Target: lattice parameter a of PbSb2O6 (R-3m) equal to 10.447 Å, within 0.006 Å. The pressure needed is found from PET-OMat-S calculations in UPET. The available settings are limited to 0, 1.5, 3 and 4.5 GPa.

A first run at 0 GPa gives 10.571 Å. Because pressure usually shortens the lattice parameters, and the value obtained so far is too high, the search was moved to 3 GPa. This run gave 10.485 Å. The linear estimate is about 4.3 GPa. Nearest setting: 4.5 GPa. Result: 10.445 Å. The value is within the tolerance, and the search was stopped here, after three runs.